**Adjustment of strain along [111] under uniaxial stress to reach a prescribed mean nearest-neighbour distance for NaCl (rock salt)**

At which strain along [111] under uniaxial stress does the mean nearest-neighbour distance of NaCl (rock salt) come to 2.843 Å, within 0.001 Å? This is answered by PBE+D3 calculations carried out in Quantum ESPRESSO 7.5. Runs are restricted to -3, -1.5, 0, +1.5 and +3 %, and no other settings can be used.

A first run is made at 0 %, giving 2.829 Å.

It is known that stretching a crystal usually moves its atoms apart. With the current value too low, +3 % was therefore chosen next, and 2.843 Å was obtained.

This result lies within the tolerance of the target value, so no further runs were made.